**Searching crystals of space group R3m for a given mean nearest-neighbour distance**

To find which of 10 crystals of space group R3m reaches a mean nearest-neighbour distance of 2.20 Å (within 0.03 Å), I ran PBEsol in VASP 6.6.1 on one candidate after another.

These are the candidates and their mean atomic mass, which I already had.

```
candidate    mean atomic mass (u)
AlGa4In3As8                 78.11
ZnSiN2                      30.37
Ga2BiAs                    105.84
MgZn6O7                     37.76
ScFeO3                      29.76
AlCu2Ag                     65.49
BiAs7                       91.68
CaZnO2                      34.36
Ga4Sb2AsP                   78.54
InN                         64.41
```

Among crystals of space group R3m, a higher mean atomic mass has mostly gone with a larger mean nearest-neighbour distance in earlier results. I relied on that when picking candidates.

I began with MgZn6O7. Its mean nearest-neighbour distance comes out at 1.97 Å. To bring the value up, AlCu2Ag is chosen for its higher mean atomic mass (65.49 u). Result: 2.57 Å. Since the value is too high, the next choice is InN, whose mean atomic mass is lower at 64.41 u. The result is 2.16 Å. I'm wrapping this up after three runs without finding a suitable crystal. The results and the search rule both put the mean atomic mass I need between 64.41 u and 65.49 u, with 2.20 Å as the goal. Of the remaining candidates, none lies in that interval. The best I have is InN, which came out at 2.16 Å.